This section asks which pressure gives Ba2TiSnO6 (Fm-3m) a lattice parameter a of 8.050 Å, within 0.006 Å. Each run is a PBEsol calculation in VASP. Runs are only possible at the following settings: 0, 2, 4, 6 and 8 GPa.

A first calculation at 0 GPa yields 8.117 Å.

It is well established that pressure usually shortens the lattice parameters. With the current value too high, the sensible next choice is 4 GPa, and it yields 8.054 Å. That is within the tolerance, so the search stops here.